Among 9 crystals of space group Pna2_1 that contain nitrogen, which one comes to a band gap of 1.62 eV, within 0.10 eV? To find out, PBEsol calculations are run in the unnamed plane-wave code, one crystal at a time. Here are the volumes per atom of all candidates, taken from earlier calculations.

| candidate | volume per atom (Å³) |
|---|---|
| MgGeN2 | 11.79 |
| BeSiN2 | 8.34 |
| CdSiN2 | 11.78 |
| MgSiN2 | 10.66 |
| ZnSiN2 | 10.25 |
| ScAlN2 | 11.90 |
| CdGeN2 | 13.04 |
| InAlN2 | 12.71 |
| MnSiN2 | 10.38 |

To choose among the candidates, we use what earlier results show for crystals of space group Pna2_1 that contain nitrogen: a larger volume per atom mostly comes with a smaller band gap.

1. For MgSiN2, the first candidate, the result is 4.04 eV.
2. The result is too high. We move to a crystal with a larger volume per atom, InAlN2 (12.71 Å³), which gives 1.59 eV.

That matches the target 1.62 eV within the tolerance, and the search ends after two runs.